This entry looks for a formation energy of -2.6656 eV/atom, to within 0.1000 eV/atom, among 9 crystals that contain gadolinium, calculating one candidate at a time with MACE-MPA-0 in MACE 0.3.16. From earlier runs, the volume per atom of each candidate is as follows.

```
candidate           volume per atom (Å³)
GdPtSn2 (P4/mmm)                    22.6
GdAlO3 (C2/m)                       13.3
GdY3Ni4Sb4 (P-43m)                  21.7
GdO (zinc blende)                   19.3
GdGa3O6 (Cm)                        12.6
Gd2AsO2 (I4/mmm)                    18.9
GdNbO4 (I4_1/amd)                   15.6
LaGdGe2Sn2 (I-4m2)                  26.5
Gd2ScAlO6 (P4/mmm)                  11.8
```

Among crystals that contain gadolinium, a larger volume per atom has mostly gone with a higher formation energy in earlier results, so the choice is made with that in mind.

Starting with GdAlO3, the result is -3.3658 eV/atom. Below target, so the next pick is GdNbO4, whose volume per atom, 15.6 Å³, is larger. Result: -3.1767 eV/atom. The two most recent results, joined by a straight line, point to a volume per atom of roughly 21.8 Å³. GdY3Ni4Sb4, with 21.7 Å³, is the nearest remaining candidate, and its calculation gave -0.9016 eV/atom. With the value too high, Gd2AsO2 comes next for its smaller volume per atom of 18.9 Å³, and it gives -2.7221 eV/atom. Close enough to -2.6656 eV/atom. This crystal is the one, found after four runs.